Find the pressure that brings the minimum direct gap of Hf2Ti3O10 (R-3m) to 2.05 eV within 0.01 eV. Calculations use r2SCAN+rVV10 in VASP 6.6.1. The available settings are 0, 5, 10 and 15 GPa. Runs cannot be performed anywhere else.

We start at 5 GPa and obtain 1.99 eV. The value is below the target. With a single run the direction is unknown, so we try 15 GPa, which gives 2.05 eV. This falls within the tolerance, which ends the search.